# Selection from crystals of space group R3m that contain sulfur by minimum direct gap

The question was which of 9 crystals of space group R3m that contain sulfur has a minimum direct gap of 0.46 eV, within 0.04 eV. The minimum direct gap was calculated with PBE in GPAW, for one candidate at a time. All structures used here had first been relaxed with PBEsol. Known values of the mean atomic mass for all candidates are listed below.

| candidate | mean atomic mass (u) |
|---|---|
| NaGaTeS | 63 |
| HgPbTeS | 142 |
| Ge2TeS | 76 |
| KGaTeS | 67 |
| Pt4Te3SeS4 | 114 |
| NaBiSeS | 86 |
| ZnBeS2 | 35 |
| HgPbSeS | 130 |
| LiGaTeS | 59 |

Earlier results for crystals of space group R3m that contain sulfur show that those with a higher mean atomic mass mostly have a smaller minimum direct gap, and this was used to guide the choice of candidates.

A value of 1.48 eV was obtained for NaBiSeS, the first candidate.

Too high a result was obtained, and the next candidate, HgPbSeS, was picked for its higher mean atomic mass of 130 u. Its result is 0.86 eV.

To bring the result down, HgPbTeS was taken next, as its mean atomic mass of 142 u is higher. It gave 0.48 eV.

The target of 0.46 eV is met within the tolerance, so this crystal is the one that was sought.